Goal: a mean nearest-neighbour distance of 2.55 Å, within 0.02 Å, among 12 crystals of space group P-4m2. Method: revPBE in SIESTA 5.4.2, applied to one candidate after another. The table gives the known mean atomic mass of each candidate:

\begin{tabular}{lr}
\hline
candidate & mean atomic mass (u) \\
\hline
Al2SbAs & 62.7 \\
Al2PN & 24.7 \\
InBN2 & 38.4 \\
Al2CuPt2Ir & 116.6 \\
SiGe2Sn & 73.0 \\
InBP2 & 46.9 \\
GaSbP2 & 63.4 \\
GaAlSb2 & 85.1 \\
AlBP2 & 24.9 \\
GaBP2 & 35.6 \\
ZrHfN2F2 & 56.0 \\
Ge3C & 57.5 \\
\hline
\end{tabular}

The trend holds within crystals of space group P-4m2. Earlier results link a higher mean atomic mass to a larger mean nearest-neighbour distance in most cases. So the mean atomic mass guides the choice.

1. The first candidate is AlBP2. Its mean nearest-neighbour distance comes out as 2.14 Å.
2. Below the target, so we move to a higher mean atomic mass. GaSbP2 (63.4 u) yields 2.52 Å.
3. Too low. The next choice is GaAlSb2, whose mean atomic mass is higher, at 85.1 u. Its result is 2.72 Å.
4. We are above the target. We pick a crystal with a lower mean atomic mass. That is SiGe2Sn, with 73.0 u, and it gives 2.55 Å.

That crystal meets the target of 2.55 Å. The search ends after four runs.